**Search over biaxial strain in the (0001) plane for a given volume per atom of SnS2 (CdI2 type)**

Using SevenNet with SevenNet-l3i5+D3(BJ), a series of runs is made to locate the biaxial strain in the (0001) plane at which the volume per atom of SnS2 (CdI2 type) matches 22.982 Å³ to within 0.050 Å³. The set of permitted settings is limited to -2, -1, 0, +1 and +2 %, and any run must use one of these.

The search begins at 0 %, where the value is 22.560 Å³. It is known that stretching a crystal usually gives it more volume. With the present value too low, the search therefore moves to +2 %, which returns 23.003 Å³. The target is reached to within tolerance, and the search ends.